Finding the thickness of a film with (010) faces at which TaMo (Cmmm) attains a chosen work function

This section concerns the thickness of a film with (010) faces needed for the work function of TaMo (Cmmm) to reach 4.745 eV, within a tolerance of 0.002 eV. I ran PBEsol calculations in GPAW 26.7.0 at successive settings. Calculations can be carried out only at the following settings: 6.9, 9.2, 11.5 and 13.8 Å.

I began at 6.9 Å and obtained 4.841 eV. Starting from an extreme setting gave a value that was too high. With every remaining setting on one side, 11.5 Å was tried next, and the result was 4.749 eV.

I continued in the same direction to 13.8 Å, as the last step had not gone far enough. This yielded 4.744 eV. With this value inside the tolerance, I stopped the search after three runs in total.